Here we have 10 crystals of space group I-4m2. We want one whose shear modulus is 53 GPa, give or take 1 GPa. The runs use EAM in LAMMPS, one candidate at a time. We already have the mean nearest-neighbour distance for all candidates from earlier calculations. They are listed below.

| candidate | mean nearest-neighbour distance (Å) |
|---|---|
| CoNiPt2 | 2.623 |
| Cu2AgPt | 2.670 |
| AlCuPt2 | 2.697 |
| FeCo2Ni | 2.508 |
| FeCoNi2 | 2.503 |
| CoNi2Cu | 2.509 |
| CoCuPt2 | 2.624 |
| NiCu2Ag | 2.658 |
| AlCu2Pt | 2.633 |
| Ni2AuPd | 2.663 |

We choose the next candidate with a rule from earlier results. For crystals of space group I-4m2, the shear modulus is mostly lower when the mean nearest-neighbour distance is larger. First we calculate CoCuPt2. Its shear modulus is 59 GPa. Too high. We need a larger mean nearest-neighbour distance, so we take Ni2AuPd (2.663 Å). It gives 36 GPa. A linear estimate through the two most recent results gives a mean nearest-neighbour distance of about 2.634 Å. Of the candidates still available, AlCu2Pt lies nearest at 2.633 Å, and its result is 36 GPa. The search is over, and it found nothing. By the results and the search rule, the mean nearest-neighbour distance of the wanted crystal should be between 2.624 Å and 2.633 Å. No untried candidate has a value there. The best result was that of CoCuPt2, which gave 59 GPa.